Among 10 crystals of space group C2/m, we look for a formation energy of -1.9279 eV/atom, within 0.1000 eV/atom, by computing one candidate at a time with PBEsol in Quantum ESPRESSO 7.5.

Earlier calculations give the following values of mean nearest-neighbour distance for the candidates.

| candidate | mean nearest-neighbour distance (Å) |
|---|---|
| CoPd | 2.50 |
| Ca2MgC3N6 | 1.51 |
| Cu2P2S7 | 2.09 |
| InCuF4 | 2.03 |
| Sr2ScRuO6 | 2.07 |
| TiTa2CrW2 | 2.67 |
| Ti2NbMoO8 | 1.97 |
| Hf4Ti4C5 | 2.16 |
| Li5SbO5 | 1.97 |
| In2BiSbS4 | 2.84 |

For crystals of space group C2/m, a larger mean nearest-neighbour distance mostly goes with a higher formation energy in earlier results. We use this trend to choose the next candidate.

We start with TiTa2CrW2 and obtain a formation energy of -0.0570 eV/atom.

The value exceeds the target. We therefore choose Ti2NbMoO8, whose mean nearest-neighbour distance is smaller at 1.97 Å, and obtain -2.6975 eV/atom.

A linear estimate from the last two results places the target near a mean nearest-neighbour distance of 2.17 Å. The nearest remaining candidate, Hf4Ti4C5 with 2.16 Å, yields -0.7972 eV/atom.

This is too high, so we turn to a crystal with a smaller mean nearest-neighbour distance: InCuF4, with a mean nearest-neighbour distance of 2.03 Å, gives -1.9189 eV/atom.

The crystal thus meets the target of -1.9279 eV/atom, and no further candidate is needed.